### Finding the strain along [0001] under uniaxial stress that gives ZrN (NiAs type) a chosen mean nearest-neighbour distance

For ZrN (NiAs type), the mean nearest-neighbour distance is to reach 2.3101 Å, within 0.0006 Å. The strain along [0001] under uniaxial stress needed for this is found with PBEsol calculations in VASP. The calculations cover only the settings -1, -0.5, 0, +0.5 and +1 %.

Starting at 0 %, the value is 2.3113 Å.

The result so far is too high. Since stretching a crystal usually moves its atoms apart, the next setting is -0.5 %. It gives 2.3085 Å. The settings -0.5 % and 0 % are neighbours. The target of 2.3101 Å lies between their results. Neither result is within the tolerance. The closest is 0 %, with 2.3113 Å. A straight line between the two results reaches the target at about -0.21 %.